For BaZr3Pb2O9 (Amm2), the aim is a volume per atom of 14.67 Å³, within 0.01 Å³, and the strain along [100] under uniaxial stress needed for it is sought through calculations with PET-OMAD-S in UPET. Runs could be performed at 0, +1, +2 and +3 % and at no other settings.

Starting at 0 %, the value obtained is 14.51 Å³. The value so far was too low. Since stretching a crystal usually gives it more volume, the next run moved to +1 %, which gave 14.59 Å³.

By a linear estimate from the last two runs, the target lies at about +2.0 %. At +2 %, the nearest setting available, the value is 14.67 Å³. The result falls within the tolerance, which concluded the search.